Task: find the pressure at which O (P4_2/mnm) has a refractive index at 193 nm of 2.15 (tolerance 0.02). Method: r2SCAN+D4, in VASP. Structures: relaxed with HSE06+D3 before these calculations. Given: calculations can be carried out at 0, 2, 4, 6 and 8 GPa and at no intermediate or further setting.

Starting at 0 GPa: 1.63.

Since the first run already sat at an end of the range and came out too low, every remaining candidate lies on one side of it. Next: 2 GPa. Result: 1.88.

By a straight line through the last two points, the target lies at about 4.2 GPa. Next run at 4 GPa, the nearest possible setting, gives 1.96.

The last two runs, joined by a straight line, put the target near 8.7 GPa. Run at 8 GPa, the closest available: 2.15.

The result lies within the tolerance around the target 2.15. The search stops after four runs.